I now ask what biaxial strain in the (110) plane brings the density of Au (fcc) to 18.082 g/cm³, allowing a tolerance of 0.020 g/cm³. To find out, I carried out a series of PBE calculations in Quantum ESPRESSO 7.5. The available data are limited to the settings -2.4, -1.2, 0, +1.2 and +2.4 %.

A first calculation at 0 % yields 18.244 g/cm³. The search has so far produced a value that is too high. As stretching a crystal usually lowers its density, the setting to try next is +1.2 %. Its result is 18.171 g/cm³. On a linear estimate from the last two runs, the target lies at about +2.7 %. The next run was therefore at +2.4 %, which is as close as the settings allow, and it gives 18.095 g/cm³. The result falls within the tolerance, and three runs were enough to reach it.